How the share of Si replaced by C changes the lattice parameter a of Si3Ge (P-4m2)

Our task concerns Si3Ge (P-4m2). We look for the share of Si replaced by C at which its lattice parameter a is 3.884 Å, within 0.050 Å. The calculations use PET-OMat-S and run in UPET. Keep in mind that only a few settings are available. They are 0, 33.3, 50, 83.3 and 100 %.

The first run is at 83.3 %. It gives 3.046 Å. This value is too low. One run does not tell us which way to go. So we make a second run at 100 %, which gives 2.873 Å.

Let us use a straight line through the last two results. It suggests about 2 %. The closest setting we can run is 0 %. The result there is 3.910 Å. The target is reached at 0 %. The calculated value there is 3.910 Å. We used three runs in total.